Selecting from crystals of the CdI2 type by minimum optical phonon frequency

We search among 11 crystals of the CdI2 type for one with a minimum optical phonon frequency of 151.5 cm⁻¹ within 8.0 cm⁻¹, computing one candidate at a time with PBE+D3(BJ) in VASP. We take the mean nearest-neighbour distance of each candidate from earlier calculations and collect it in the table below.

```
candidate	mean nearest-neighbour distance (Å)
SnSe2	2.7314
MgI2	2.9107
IrSe2	2.4912
ZrTe2	2.8874
BaI2	3.4403
GeSe2	2.5742
SnO2	2.1173
HfO2	2.0985
SiS2	2.3027
MgBr2	2.6701
RhTe2	2.6459
```

Among crystals of the CdI2 type, a larger mean nearest-neighbour distance has mostly gone together with a lower minimum optical phonon frequency in earlier results, and the search makes use of this.

The search opens with SiS2. Its minimum optical phonon frequency is 234.9 cm⁻¹.

The result lies above the target. We move to a larger mean nearest-neighbour distance and choose RhTe2 (2.6459 Å), which yields 116.3 cm⁻¹.

A linear estimate from the last two results places the target near a mean nearest-neighbour distance of 2.5440 Å. We take GeSe2, the closest remaining candidate at 2.5742 Å, and obtain 112.8 cm⁻¹.

For GeSe2 the value moves the wrong way. The mean nearest-neighbour distance guides the search only in part, and we continue. Since the result is too low, we go to a smaller mean nearest-neighbour distance: IrSe2, at 2.4912 Å, gives 151.9 cm⁻¹.

This crystal is the one the search looks for, and the search ends after four runs.